### Effect of strain along [100] under uniaxial stress on the mean nearest-neighbour distance of AlGa2InAs4 (Pm), with a target value in view

I search for the strain along [100] under uniaxial stress that brings the mean nearest-neighbour distance of AlGa2InAs4 (Pm) to 2.5127 Å ± 0.0007 Å, calculating with PET-OMat-S in UPET. I can run calculations only at the following settings: -1.5, -0.75, 0, +0.75 and +1.5 %.

Starting at 0 %, I get 2.5084 Å. My current result is too low, and stretching a crystal usually moves its atoms apart. I therefore chose +0.75 % and obtained 2.5110 Å. Drawing a straight line through the last two results puts the target near +1.24 %. At +1.5 %, the nearest setting, I obtain 2.5130 Å. It matches the target of 2.5127 Å within the tolerance. Search complete.